## Which of the crystals of space group Ibam has the wanted lattice parameter b

Which of 10 crystals of space group Ibam has a lattice parameter b of 9.5674 Å, within 0.2000 Å? The lattice parameter b is calculated with PBE in Quantum ESPRESSO 7.5, one candidate at a time.

The mean atomic mass of each candidate is already known and is listed below.

| candidate | mean atomic mass (u) |
|---|---|
| CuSiO3 | 27.93 |
| Na3LiO2 | 17.98 |
| Cs2MnS2 | 76.98 |
| Rb2MnSe2 | 76.76 |
| MgSiO3 | 20.08 |
| Ba2ZnBi2 | 151.60 |
| LiAg3O2 | 60.42 |
| Li3FeN2 | 17.45 |
| Ba2I2O | 108.89 |
| ZnSiO3 | 28.29 |

The choice is guided by earlier results for crystals of space group Ibam: those with a higher mean atomic mass mostly have a larger lattice parameter b.

First, Rb2MnSe2 is calculated, giving 13.8955 Å. Since the result is too high, Li3FeN2 is chosen for its lower mean atomic mass (17.45 u). It gives 9.5178 Å. Here the result falls within the tolerance, identifying this crystal as the one looked for.